### Picking from crystals of space group P4/mmm that contain germanium the crystal closest to a target Debye temperature

Question: which of 11 crystals of space group P4/mmm that contain germanium has a Debye temperature of 248.0 K, within 6.0 K? We calculate the Debye temperature with PET-MAD-S 1.6 in UPET, one candidate at a time. Earlier calculations give the mean nearest-neighbour distance for each candidate, as follows.

| candidate | mean nearest-neighbour distance (Å) |
|---|---|
| CsGeI2F | 2.86 |
| HfGeN2 | 2.26 |
| GeSnSeS | 2.86 |
| GeSnTeSe | 3.00 |
| HfPdGe2 | 2.80 |
| TaNbGe2 | 2.61 |
| Ge2TeSe | 2.91 |
| Ge2SeS | 2.77 |
| Cs2GeSnBr6 | 3.03 |
| Cs2GeSnI6 | 3.25 |
| Cs2GeSnCl6 | 2.89 |

For crystals of space group P4/mmm that contain germanium, earlier results point one way: a larger mean nearest-neighbour distance mostly comes with a lower Debye temperature. The choice of candidate follows this. Starting with HfGeN2, we get a Debye temperature of 488.9 K. Too high. So next a crystal with a larger mean nearest-neighbour distance: Cs2GeSnCl6, whose mean nearest-neighbour distance is 2.89 Å. It gives 200.1 K. Linear estimate from the last two results: a mean nearest-neighbour distance of about 2.79 Å. The closest remaining candidate is HfPdGe2 (2.80 Å). Result: 244.7 K. That settles it. This crystal is the one looked for.